The question is simple: for which biaxial strain in the (0001) plane does the volume per atom of SiGe7Sn4 (P3m1) come to 26.93 Å³, within a margin of 0.05 Å³? Calculations with GFN1-xTB in tblite supply the answer. The choice is limited, as the calculations can be carried out only at -1.6, -0.8, 0, +0.8 and +1.6 %.

A first calculation at 0 % comes out at 26.66 Å³. Because stretching a crystal usually gives it more volume, a value that is too low points towards +1.6 %. Running that setting yields 27.22 Å³. A linear estimate from the last two runs points to roughly +0.77 %, so the next run is at +0.8 %, the nearest available, giving 26.94 Å³. Close enough to the target of 26.93 Å³, that result ends the search.